We determine the biaxial strain in the (11-20) plane at which the band gap of Al5GaN6 (P31m) reaches 3.404 eV within 0.020 eV, using PBEsol+D3 calculations in SIESTA 5.4.2. Geometries were taken from a preceding PBE relaxation. Calculations are available only at the following settings: -2, -1, 0, +1 and +2 %.

An initial run at 0 % gives 3.689 eV.

Too high. To determine the trend, a second run is made at −1 %, yielding 3.769 eV.

The step went the wrong way. A run on the opposite side, at +1 %, gives 3.598 eV.

The target is not yet reached, though the direction is correct. At +2 % the result is 3.413 eV.

This lies within the tolerance, and the search ends.